Calculations with HSE06 in VASP 6.6.1 are used to establish the shear strain between [100] and [001] that gives Al4SeC2S (I-4) a band gap of 2.268 eV, to within 0.009 eV. All crystal structures had first been relaxed with r2SCAN before the values were calculated. Only the settings 0, +1.8, +3.6 and +5.4 % can be used for runs.

The initial run is carried out at 0 % and gives 2.301 eV.

The first run was made at an extreme of the available settings, and the value obtained was too high. Only the settings on one side therefore remain, and +3.6 % is taken next. It gives 2.208 eV.

A straight line through the last two runs reaches the target at about +1.3 %. The nearest available setting, +1.8 %, gives 2.272 eV.

The target of 2.268 eV is thus reached within the tolerance, and the search ends here.